This search looks among 14 crystals of space group Imma for one whose effective hole mass equals 1.160 mₑ, within 0.060 mₑ. Candidates are calculated one after the other with r2SCAN in VASP 6.6.1.

The table below lists the minimum direct gap of each candidate, taken from earlier calculations.

```
candidate  minimum direct gap (eV)
BaHfTi2O7                      3.0
SiGe2                          0.6
BaHfSn2O7                      2.8
BaSrCl2F2                      6.2
LiTaTeO6                       3.7
MgZnSiO4                       3.9
BaTi2SnO7                      1.7
ScAlO3                         4.0
Ca3SiO                         0.3
Si2Ge                          1.2
LiBiI4                         2.2
ZrSnS4                         0.7
LiMoBiO6                       1.9
Sr3SiO                         0.4
```

For crystals of space group Imma, earlier results indicate that the effective hole mass is mostly larger where the minimum direct gap is larger. The search uses this to decide which candidate to try. The first calculation is for Sr3SiO. Its effective hole mass comes out as 0.138 mₑ. Since the value is too low, a candidate with a larger minimum direct gap is chosen next. This is LiBiI4, whose minimum direct gap is 2.2 eV, and its result is 0.779 mₑ. By a straight line through the two latest results, the target lies near a minimum direct gap of 3.3 eV. So next is BaHfTi2O7, at 3.0 eV: 0.713 mₑ. The result for BaHfTi2O7 moved away from the target, against the rule of thumb, so the minimum direct gap is not all that decides the outcome. The search continues. Because the value is too low, the search turns to MgZnSiO4, which has a larger minimum direct gap (3.9 eV). The calculation gives 1.137 mₑ. With this result inside the tolerance, the crystal is identified, and the workflow stops after four runs.